We want the band gap of AlBiO3 (cubic perovskite) to come to 1.628 eV, give or take 0.008 eV, and we look for the pressure that does this. Each run is a PBE calculation in FLEUR MaX-R8.1. Before these calculations, the structures had been relaxed with r2SCAN, which is not the method used for the values here. Only 0, 2.5, 5 and 10 GPa can be chosen as settings for a run.

The first run, at 10 GPa, gives 1.788 eV.

The first run used a setting at one end of the range, and its value came out too high. That leaves only settings on one side, so the next run uses 2.5 GPa, which gives 1.669 eV.

Fitting a straight line through the last two results gives about −0.1 GPa. The next run is at 0 GPa, as close as we can get, and it gives 1.626 eV.

This matches the target of 1.628 eV within the tolerance, so the search stops after three runs.